Steering Al5GaSb6 (Pm) towards a target mean nearest-neighbour distance through the shear strain between [010] and [100]

The question is simple: for which shear strain between [010] and [100] does the mean nearest-neighbour distance of Al5GaSb6 (Pm) come to 2.658 Å, within a margin of 0.001 Å? Calculations with PBEsol in VASP supply the answer. Only certain settings are open to the calculations here, namely 0, +1.12, +2.25 and +3.38 %.

Starting at 0 %, we obtain 2.663 Å.

The search began at an extreme setting, and the result came out too high. That leaves settings on one side only. Trying +2.25 % next gives 2.658 Å. That settles it: +2.25 % gives 2.658 Å, close enough to 2.658 Å, after two runs.